Finding the biaxial strain in the (001) plane that gives MgZnHgTe3 (Imm2) a target mean nearest-neighbour distance

We want to find the biaxial strain in the (001) plane at which MgZnHgTe3 (Imm2) has a mean nearest-neighbour distance of 2.716 Å, give or take 0.001 Å. The runs use PBEsol in GPAW. Only the following settings are available for runs: -2, -1, 0, +1 and +2 %.

To begin, we calculate at +1 %. The result is 2.723 Å. Running -1 % next gives 2.709 Å. This setting was chosen because the value was too high and stretching a crystal usually moves its atoms apart. A linear estimate from the last two runs suggests 0.0 %. The nearest setting on offer is 0 %, and it gives 2.716 Å. This meets the target within the tolerance. The search took three runs in total.